Calculations with PBE in the unnamed code were used to find the share of Ni replaced by Mn that brought the lattice parameter b of Fe2CoNi3Pt2 (C2/m) to 5.3210 Å, within 0.0050 Å. Runs were possible only at 0, 33.3, 66.7 and 100 %.

Run 1 was made at 100 % and gave 5.3693 Å.

The result of the first run, made at an end of the range of settings, was too high. That left only the settings on one side. 33.3 % was tried next and gave 5.3208 Å.

That met the target within the tolerance. The search was closed after two runs.

Interpolating between runs, exactly 5.3210 Å would have been reached at about 33.6 %.